Here the task is to find which strain along [11-20] under uniaxial stress gives MoS2 (R3m) a band gap of 0.97 eV, within 0.01 eV, and r2SCAN+rVV10 calculations in VASP do the work. Keep in mind, though, that runs are possible at 0, +0.8, +1.6 and +2.4 % and nowhere in between.

Our opening run at 0 % yields 1.02 eV. The first run lay at the limit of the available settings, and its value is too high. Of the settings left, +1.6 % is taken next. The result is 0.90 eV. From the last two runs, a straight line suggests about +0.67 %. So +0.8 % is next, being the nearest we have, and it comes out at 0.96 eV. That is close enough, and with three runs made the search is finished.